The task is to identify, among 17 crystals of three elements, a crystal whose estimated Vickers hardness equals 12.41 GPa within 0.40 GPa. Calculations are performed with PBEsol in Quantum ESPRESSO 7.5 for one candidate at a time.

The following table lists the mean nearest-neighbour distance of each candidate, as known from earlier calculations.

\begin{tabular}{lr}
\hline
candidate & mean nearest-neighbour distance (Å) \\
\hline
Al4As3P (Cm) & 2.42 \\
InB3P4 (I-42m) & 2.05 \\
InB3P4 (P-43m) & 2.09 \\
AlIn2As3 (P3m1) & 2.54 \\
Al3As2N (I-4m2) & 2.21 \\
Al4P3N (P-43m) & 2.12 \\
Ga2SbP (P-4m2) & 2.46 \\
Al2AsP (I-42d) & 2.39 \\
Al2AsP (R3m) & 2.39 \\
AlInAs2 (P-4m2) & 2.51 \\
AlGa3P4 (P-4m2) & 2.36 \\
GaIn3As4 (P-43m) & 2.54 \\
AlGa2P3 (I-4m2) & 2.36 \\
Al2GaSb3 (P3m1) & 2.65 \\
InB3P4 (P-4m2) & 2.05 \\
InBP2 (P-4m2) & 2.17 \\
AlB3N4 (Cm) & 1.60 \\
\hline
\end{tabular}

Among crystals of three elements, a larger mean nearest-neighbour distance has in earlier results mostly gone together with a lower estimated Vickers hardness. The search uses this to decide which candidate to try.

The search starts with AlGa2P3, whose estimated Vickers hardness is calculated to be 7.61 GPa. This is too low, so the next candidate should have a smaller mean nearest-neighbour distance. We choose InBP2, whose mean nearest-neighbour distance is 2.17 Å, and obtain 8.39 GPa. Since the result lies below the target, we turn to a crystal with a smaller mean nearest-neighbour distance, namely InB3P4 (I-42m) at 2.05 Å. It gives 14.18 GPa. The straight line through the last two results hits the target near 2.09 Å in mean nearest-neighbour distance. Of the crystals left, InB3P4 (P-43m) is nearest, with 2.09 Å. It comes out at 12.05 GPa. This lies within the tolerance around the target of 12.41 GPa, so this crystal is the one sought, found after four runs.